We want to find the shear strain between [1-100] and [11-20] at which the minimum direct gap of GaN (wurtzite) reaches 2.05 eV, within 0.01 eV. To answer this, we run LDA calculations in SIESTA. For this question, results are available only for 0, +2.25, +4.5 and +6.75 %.

We begin at 0 %, which gives 2.20 eV. Too high at the first, end-of-range setting. That leaves settings on one side only. The next, +4.5 %, gives 2.04 eV. The result is within the tolerance of the target value, so no further runs are needed. In total the search took two runs.